### Screening crystals that contain indium for a given longitudinal speed of sound

The aim was to find, among 9 crystals that contain indium, a crystal whose longitudinal speed of sound is 7.238 km/s to within 0.200 km/s. Each candidate was calculated separately using PET-MAD-S 1.6 in UPET 0.3.1. Earlier calculations provide the volume per atom for every candidate, as shown in the following table.

| candidate | structure | volume per atom (Å³) |
|---|---|---|
| GaIn3Sb2As2 | Fmm2 | 30.0 |
| Sc5InN6 | C2/m | 11.5 |
| Sc4InN5 | C2/m | 11.6 |
| In2AsP | Pca2_1 | 24.9 |
| In3Ag3PbSb | Pm | 24.4 |
| In6AsP5 | C222 | 26.2 |
| Al2GaIn5Sb2As6 | Pm | 27.7 |
| GaInTeS2 | Imm2 | 28.8 |
| ScInN2 | Pna2_1 | 15.0 |

Among crystals that contain indium, a larger volume per atom has generally gone together with a lower longitudinal speed of sound in earlier results. The selection here is guided accordingly.

For the first candidate, ScInN2, the longitudinal speed of sound comes out as 6.153 km/s. The value is too low. Moving to a smaller volume per atom, the next candidate was Sc5InN6, with 11.5 Å³, and it gave 8.692 km/s. A linear estimate from the last two results points to a volume per atom near 13.5 Å³. The closest remaining candidate is Sc4InN5, at 11.6 Å³, which gives 8.473 km/s. After three runs, the search has not found a suitable crystal. The results and the guiding rule place the wanted volume per atom between 11.6 Å³ and 15.0 Å³, yet no candidate left to try lies in that interval. The nearest value came from ScInN2, with 6.153 km/s.